### SnO (P4/nmm): the biaxial strain in the (001) plane for a given volume per atom

Wanted is the biaxial strain in the (001) plane at which the volume per atom of SnO (P4/nmm) comes to 16.990 Å³, give or take 0.050 Å³. The answer comes from calculations with r2SCAN+D3(BJ) in VASP. The available settings are limited to -2, -1, 0, +1 and +2 %.

The first run, at 0 %, gives 17.224 Å³. So far the value is too high. It is known that stretching a crystal usually gives it more volume. This points to −1 % as the next setting. The result is 16.993 Å³. This is within the tolerance of the target. The search ends with two runs in total.